Using MACE-MPA-0 in MACE 0.3.16, we search for the thickness of a film with (100) faces that gives Fe3Ni2Pt (C2/m) a mean nearest-neighbour distance of 2.5104 Å, within a tolerance of 0.0040 Å. Keep in mind that the runs are limited to 3.8, 7.7, 11.5 and 15.3 Å.

The first run, at 7.7 Å, gives 2.4834 Å. The value is too low, and one run alone does not show the direction, so we add a run at 3.8 Å. Result: 2.4396 Å. The value moved away from the target, so the next run is at 15.3 Å, in the opposite direction, giving 2.5129 Å. That meets the target, so we stop after three runs.